Using PBEsol in GPAW, I looked for the biaxial strain in the (001) plane that brings the minimum direct gap of AgBi2S3Cl (P2_1/m) to 1.101 eV, to within 0.010 eV. I should say that runs are possible at -2, -1, 0, +1 and +2 % and at nothing in between.

The first setting tried was −2 %, and it gave 1.309 eV.
Next comes −1 %, with a result of 1.225 eV. The reason for this choice is that the first run, at an end of the available settings, gave a value that was too high, which leaves only one side open.
That is an improvement, but not yet enough, so the next setting was 0 %, further in the same direction. It gave 1.157 eV.
A straight line through the last two runs reaches the target at about +0.8 %. The nearest setting available is +1 %, which gave 1.105 eV.
That meets the target within the tolerance, so there was no need to go further. In all, the search used four runs.